Candidates from a set of 12 crystals with the Heusler structure are calculated in turn, with PET-OMat-S in UPET 0.3.1, until one has a maximum zone-centre phonon frequency without LO shift within 9.00 cm⁻¹ of 267.21 cm⁻¹. Known values of mean atomic mass for the candidates are listed below.

| candidate | mean atomic mass (u) |
|---|---|
| V2FeSi | 46 |
| Li2MgSn | 39 |
| Sr2SmIn | 110 |
| Li2SnPb | 85 |
| In2NiAg | 99 |
| MgZn2Cu | 55 |
| YTlAu2 | 172 |
| Al2CoAg | 55 |
| Ti2RuRe | 96 |
| Mn2ReSi | 81 |
| Ti2VPt | 85 |
| Zr2HfAl | 97 |

Previous results for crystals with the Heusler structure relate the two properties. Those with a higher mean atomic mass mostly have a lower maximum zone-centre phonon frequency without LO shift, and this directs the choice.

1. The calculation for Li2MgSn, the first candidate, yields 333.62 cm⁻¹.
2. This is too high, so a crystal with a higher mean atomic mass is next: MgZn2Cu, with 55 u. It gives 269.22 cm⁻¹.

The search is complete. This crystal is the one that was looked for.